Using VASP 6.6.1 with PBEsol, runs at several values of the biaxial strain in the (001) plane are made until the band gap of Si3GeO8 (P2/m) is within 0.030 eV of 3.657 eV. Runs are available only at the following settings: 0, +1, +2 and +3 %.

At +3 %, the starting point, the result is 3.315 eV. A first run at the edge of the range gave too low a value. There is nothing further out to try, so the search moves inward to +2 %, which yields 3.489 eV. Drawing a straight line through the last two results puts the target near +1.0 %. The closest setting on offer is +1 %, and it gives 3.661 eV. The result lies within the tolerance, and the search is finished.